Finding the strain along [100] under uniaxial stress that gives Ge4Sn4Te9S3 (P1) the minimum direct gap I want

Which strain along [100] under uniaxial stress brings the minimum direct gap of Ge4Sn4Te9S3 (P1) to 0.73 eV, within 0.02 eV, can be answered with GLLB-SC calculations in GPAW 26.7.0, and that is what was done here. Before these calculations, all structures had been relaxed with rVV10. The choice is restricted to -4.5, -3, -1.5 and 0 %, since those are the only settings at which runs can be made.

At 0 %, the first result is 0.81 eV. The first run used the setting at the very end of the range, and its result was too high, so the search continued with the settings on the only side left, beginning with -3 %. It gave 0.64 eV. A linear estimate from the last two results points to roughly -1.4 %. Running at -1.5 %, the nearest setting to that, gives 0.74 eV. That falls within the tolerance, so no further runs are needed.